The task is to find the pressure that brings the density of Cd4SiSnO8 (P2/m) to 7.32 g/cm³, within 0.01 g/cm³. Each run is a PBEsol calculation in VASP. Only the settings 0, 1.5, 3, 4.5 and 6 GPa are open to us.

We begin at 0 GPa. The result is 7.25 g/cm³.

At this point the value is too low. A known fact helps here: pressure raises the density. It points the search toward 1.5 GPa. The value for 1.5 GPa is 7.32 g/cm³. This falls within the tolerance. No further runs are needed.